Selection of crystals of space group P-6m2 that contain sulfur by elastic constant C33

This search looked among 11 crystals of space group P-6m2 that contain sulfur for one with an elastic constant C33 of 153 GPa, within 10 GPa. Candidates were calculated one after another using PET-OMAD-S in UPET.

Values of the mean nearest-neighbour distance were available from earlier calculations for all candidates. They are collected in the table below.

<table>
<tr><th>candidate</th><th>mean nearest-neighbour distance (Å)</th></tr>
<tr><td>Ba2Ag2CS</td><td>2.680</td></tr>
<tr><td>Na2ZrWS4</td><td>2.567</td></tr>
<tr><td>Cs2GeCS</td><td>2.670</td></tr>
<tr><td>Al4SbPS3</td><td>2.449</td></tr>
<tr><td>Nb4SeS3</td><td>2.513</td></tr>
<tr><td>Nb4PC2S</td><td>2.292</td></tr>
<tr><td>Al4P2S3</td><td>2.395</td></tr>
<tr><td>Al4As2S3</td><td>2.441</td></tr>
<tr><td>Al4AsPS3</td><td>2.423</td></tr>
<tr><td>AuBiS2</td><td>2.393</td></tr>
<tr><td>HfTi7S8</td><td>2.454</td></tr>
</table>

Among crystals of space group P-6m2 that contain sulfur, a larger mean nearest-neighbour distance mostly went with a lower elastic constant C33 in earlier results, and the search made use of this. The search began with Al4AsPS3, whose elastic constant C33 came out as 137 GPa. Being too low, this pointed to a crystal with a smaller mean nearest-neighbour distance. The choice was Al4P2S3, with 2.395 Å, and it gave 149 GPa. This was the crystal that had been looked for, and the search ended after two runs.